The search concerned AgInTe2 (I-42d): at which share of Te replaced by Se would its lattice parameter c be 12.35 Å, within 0.05 Å? It was carried out with r2SCAN in VASP 6.6.1. Only the settings 0, 25, 50, 75 and 100 % were open to calculation.

Starting at 0 %, the calculation gave 12.84 Å. The first run used the extreme setting at one end of the available range, and its value was already too high. Only settings on one side of it could therefore bring the value down, and the next run used 25 %, which gave 12.59 Å. A straight line through the two most recent runs met the target at roughly 49 %. Since 50 % was the nearest available setting, it was taken next. It gave 12.32 Å. This lay within the tolerance of the target, and the search ended there after three runs.